### Thickness of a hydrogen-capped film with (110) faces as a control on the band gap of SiGe (zinc blende)

The task is to find the thickness of a hydrogen-capped film with (110) faces at which the band gap of SiGe (zinc blende) reaches 0.90 eV, within 0.04 eV, using PBE calculations in CP2K. The available settings were limited to 4, 9.9, 15.9 and 21.8 Å.

Starting at 9.9 Å, the calculation gives 1.11 eV. Since the value is above the target and a single run gives no direction, a second run follows at 21.8 Å, giving 0.80 eV. Since the results at 9.9 Å and 21.8 Å bracket the target, 15.9 Å is tried next and gives 0.91 eV. With this value inside the tolerance, the search stops after three runs.